### Locating a wanted ionisation energy among films that contain zinc

We look for the crystal among 13 films that contain zinc whose ionisation energy is 5.583 eV, within 0.060 eV, and calculate the ionisation energy of one candidate at a time with LDA in VASP 6.6.1. A prior relaxation with r2SCAN supplies the crystal structures for these calculations.

Previous calculations fix the band gap of every candidate. The table below gathers these results.

| candidate | crystal structure | film | band gap (eV) |
|---|---|---|---|
| ZnCd2Te2Se(010) | Imm2 | 6.6 Å | 1.009 |
| CaZnF4(001) | I4_1/a | 11.0 Å | 4.871 |
| ZnSn2O3(100) | C2/m | 4.4 Å | 0.808 |
| SrZn2N2(11-20) | P-3m1 | 3.6 Å | 0.455 |
| MgZn2Te3(100) | Imm2 | 8.7 Å | 1.935 |
| ZnCu2GeSe2S2(010) | Pmn2_1 | 13.2 Å | 0.584 |
| ZnSnAsP(010) | Cc | 8.1 Å | 0.554 |
| Zn3Se2S(100) | Cmc2_1 | 17.6 Å | 1.731 |
| Na4ZnCdS4(001) | I222 | 21.8 Å | 1.936 |
| ZnHgSe2(11-20) | P3m1 | 6.2 Å | 1.401 |
| ZnS(110) | zinc blende | 7.7 Å | 2.341 |
| MgZn2N2(11-20) | P-3m1 | 6.6 Å | 0.709 |
| ZnPbSeS(10-10) | P6_3mc | 10.2 Å | 1.122 |

Among films that contain zinc, a larger band gap mostly goes with a higher ionisation energy, as earlier results show. The search uses this to pick candidates. First in line is SrZn2N2(11-20), with a calculated ionisation energy of 3.462 eV. To raise the result, the next candidate is ZnS(110), whose band gap of 2.341 eV is larger. It gives 6.262 eV. From the last two results, a linear estimate places the target at a band gap of about 1.884 eV. We choose MgZn2Te3(100), whose band gap of 1.935 eV is nearest, and obtain 5.599 eV. This crystal fits the target of 5.583 eV, and the search concludes after three runs in total.